**A search among crystals that contain gallium for a given band gap**

The search covers 13 crystals that contain gallium, with a band gap of 1.41 eV, within 0.10 eV, as the aim. One candidate at a time is calculated with LAK in VASP 6.6.1. The geometries come from an earlier relaxation with PBEsol.

The mean atomic mass of each candidate is already known and is listed below.

| candidate | structure | mean atomic mass (u) |
|---|---|---|
| NdGaO3 | Pnma | 52 |
| AlGaAg2O4 | P2/m | 47 |
| GaInSbP | P3m1 | 84 |
| Al4GaInN6 | P3m1 | 31 |
| ScAl3GaInN6 | Cm | 33 |
| ScGaInN3 | P3m1 | 45 |
| Al2GaAs3 | Cc | 58 |
| GaInTe2 | I4/mcm | 110 |
| Sc2Al2GaSb5 | Cc | 82 |
| Al3GaO6 | R3 | 25 |
| GaIn3P4 | Pmmm | 67 |
| Ga2Hg3Pt3 | Pmm2 | 166 |
| AlGa2Sb2As | Imm2 | 81 |

For crystals that contain gallium, earlier results show that a higher mean atomic mass mostly goes with a smaller band gap, and this guides the choice.

The search starts with Al3GaO6, which gives 5.98 eV. Since the result is too high, GaInTe2 is taken next, with its higher mean atomic mass of 110 u. It gives 0.00 eV. A straight line through the two latest results suggests a mean atomic mass near 90 u. The remaining crystal closest to it is GaInSbP (84 u), with a result of 0.00 eV. Since the result is too low, NdGaO3 is taken next, with its lower mean atomic mass of 52 u. It gives 2.31 eV. A straight line through the last two results puts the target at a mean atomic mass of about 64 u. Of the crystals left, GaIn3P4 comes nearest, at 67 u, and gives 0.00 eV. The last two results, joined by a straight line, point to a mean atomic mass of about 58 u. Of the remaining crystals, Al2GaAs3, with 58 u, is closest and gives 2.12 eV. The search ends here. Its guiding rule and the values found so far require a mean atomic mass between 58 u and 67 u, a range that none of the untried candidates occupies. The closest value, 2.12 eV, was found for Al2GaAs3.